The question addressed here is the share of Li replaced by Na needed for the band gap of LiCl (rock salt) to reach 5.43 eV within 0.07 eV. It is answered by PBEsol calculations run in Elk. Calculations are available only at 0, 25, 50, 75 and 100 %.

The initial run is made at 100 % and gives 5.00 eV.

A value that is too low at the extreme setting of the range leaves only one direction open. The search continued with 50 % and obtained 5.45 eV. This satisfies the tolerance around the target 5.43 eV, and the search concludes after two runs.